At which strain along [100] under uniaxial stress does the Fermi velocity of CdHgO2 (P4/mmm) reach 3.629 ×10⁵ m/s? We allow a tolerance of 0.004 ×10⁵ m/s and find the answer with LDA calculations in GPAW 26.7.0. Before these calculations, the crystal structures had been relaxed with PBEsol. The settings available to us are limited to 0, +0.75, +1.5 and +2.25 %, so the search has to stay within these values.

We begin at +0.75 %. This first run gives 3.645 ×10⁵ m/s. The result is higher than we want, but one run cannot tell us the direction to take. We therefore make a second run at +2.25 %, which gives 3.717 ×10⁵ m/s. The value got worse, which means we went in the wrong direction. We next run at 0 %, on the opposite side, and get 3.632 ×10⁵ m/s. This is within the tolerance, so we stop. In total the search needed three runs.

It helps to see all the runs side by side, so they are summarized below in the order in which they were done.

```
strain (%),mean Fermi velocity (×10⁵ m/s)
0.75,3.645
2.25,3.717
0,3.632
```